For CdCu2SiTe4 (I-42m), we want the biaxial strain in the (100) plane that gives a band gap of 0.66 eV within 0.01 eV. Calculations with r2SCAN in VASP settle this. Only the settings -4.5, -3, -1.5 and 0 % are available for runs.

We start at 0 % and obtain 0.74 eV. An extreme setting was used first, and the result was too high. The remaining candidates all lie on one side of it. Next is -3 %, with a result of 0.66 eV. The result lies within the tolerance, and the search is done after two runs.